A crystal with the wanted band gap among crystals of three elements

The target was a band gap of 0.78 eV, within 0.10 eV. The candidates were 10 crystals of three elements. I calculated one at a time, with r2SCAN+D4 in VASP. The structures were relaxed with PBE before these calculations.

The mean atomic mass is already known for every candidate. Here it is:

| candidate | structure | mean atomic mass (u) |
|---|---|---|
| Al3GaO6 | Cm | 24.7 |
| AlB3N4 | P3m1 | 14.4 |
| Ga3AlAs4 | P3m1 | 67.0 |
| In4AsP3 | Amm2 | 78.4 |
| MgZnO2 | Pmc2_1 | 30.4 |
| MgZn3O4 | Amm2 | 35.6 |
| CdHg5Te6 | C2 | 156.7 |
| Li4AgBr5 | I4/mmm | 53.5 |
| Cs6I4O | R-3c | 120.1 |
| Li2Au3F6 | C2/m | 65.3 |

I chose by mean atomic mass. In earlier results for crystals of three elements, crystals with a higher mean atomic mass mostly have a smaller band gap.

1. I started with In4AsP3, which gave 0.56 eV.
2. The result was below the target. So I went to a lower mean atomic mass and chose Ga3AlAs4 (67.0 u). That gave 0.79 eV.

That matches 0.78 eV within the tolerance. This is the one. It took two runs.